Aim: find which of 10 crystals of three elements has a minimum direct gap of 4.437 eV, within 0.100 eV. The minimum direct gap is calculated with TASK in GPAW 26.7.0, one candidate at a time. The structures used here come from a relaxation with r2SCAN. That step came first. The table gives the known mean atomic mass of each candidate.

```
candidate     structure  mean atomic mass (u)
TaRuSb     half-Heusler                   135
TiGeO4           I4_1/a                    31
SrP2C              R-3m                    40
Al4SbP3            Amm2                    40
Sc3C2I            P-3m1                    48
LiZnSb           P6_3mc                    65
HfGeO4           I4_1/a                    53
GaBSb2            P-4m2                    81
Al6AsN5            P31m                    26
Ba2AgSb         Heusler                   126
```

Guide for the search: in earlier results for crystals of three elements, the minimum direct gap is mostly smaller where the mean atomic mass is higher. First candidate: LiZnSb. Its minimum direct gap comes out at 1.283 eV. Below the target. Next candidate: Al6AsN5, with a lower mean atomic mass of 26 u. Result: 4.447 eV. This crystal meets the target. The search is complete.